Looking among 14 crystals that contain magnesium for a minimum optical phonon frequency of 95.7 cm⁻¹ within 6.0 cm⁻¹. Minimum optical phonon frequency is calculated for one candidate at a time, with LDA in SIESTA.

Each candidate already has a calculated bulk modulus, listed below.

```
candidate             bulk modulus (GPa)
Mg4SiSnO8 (F-43m)                    165
MgSnN2 (P3m1)                        121
MgZn2SeS2 (I-4m2)                     78
MgTe (wurtzite)                       39
MgHg2AsP (P3m1)                       71
Mg2Cu (antifluorite)                  47
MgCdHgSe3 (P3m1)                      56
Ca2MgSbN (P4/mmm)                     74
Mg4HfSiO8 (F-43m)                    167
Mg3P (Cu3Au type)                     55
MgPbSe2 (R-3m)                        63
MgSn3O4 (Pmm2)                        38
MgSiN2 (I-42d)                       179
Mg2SbBr (R3m)                         24
```

For crystals that contain magnesium, earlier results link a higher bulk modulus mostly to a higher minimum optical phonon frequency, which guides the next choice.

Start with MgSn3O4. Its minimum optical phonon frequency is 72.1 cm⁻¹. The value lies below the target, and a candidate with a higher bulk modulus is taken: Mg3P (55 GPa), which gives 97.7 cm⁻¹. It is within tolerance, so this is the crystal sought.